We look for the pressure that brings the volume per atom of ZnCdSn2O4 (Pmm2) to 13.752 Å³, within 0.200 Å³, using PBE+D3(BJ) calculations in VASP 6.6.1. Only the settings 0, 3, 6 and 9 GPa are available for calculation.

A first calculation at 3 GPa yields 15.413 Å³. The current value is too high. It is known that pressure lowers the volume per atom, so the search shifts to 6 GPa and finds 14.525 Å³.

Drawing a straight line through the two latest points puts the target near 8.6 GPa. At 9 GPa, the nearest setting we can use, the value is 13.866 Å³. This result lies close enough to the target of 13.752 Å³, and the search ends after three runs.